The aim is the share of Ti replaced by Nb at which the lattice parameter a of TiB2 (P6/mmm) comes to 3.042 Å, within 0.004 Å. The runs use PET-OMAD-S in UPET. Only the settings 0, 33.3, 66.7 and 100 % can be computed.

The search starts at 0 %, which gives 3.018 Å.

Starting from an end of the range gave a value that was too low. All remaining settings lie on one side, and 66.7 % is next. The result is 3.071 Å.

The linear estimate from the last two runs is about 30 %. The closest setting available is 33.3 %, which gives 3.043 Å.

This matches the target within the tolerance. The search ends here, after three runs.

Each run mentioned above appears in the table below, earliest first.

\begin{tabular}{lr}
\hline
share replaced (\%) & a (Å) \\
\hline
0 & 3.018 \\
66.7 & 3.071 \\
33.3 & 3.043 \\
\hline
\end{tabular}